This section locates, by PBE calculations in the unnamed code, the biaxial strain in the (0001) plane for which the strain normal to the plane of WMo3N4 (P-3m1) equals −0.63 % within 0.10 %. Calculations are available only at -2, -1, +1 and +2 %.

Starting at −2 %, we obtain 1.15 %. The value so far is too high. Since a crystal that is stretched in a plane usually gets thinner across it, the next run used −1 %, which gave 0.56 %. A straight line through the two most recent points meets the target near +1.0 %. The run at +1 %, the nearest possible setting, yields −0.56 %. This result lies within the tolerance, which ends the search after three runs.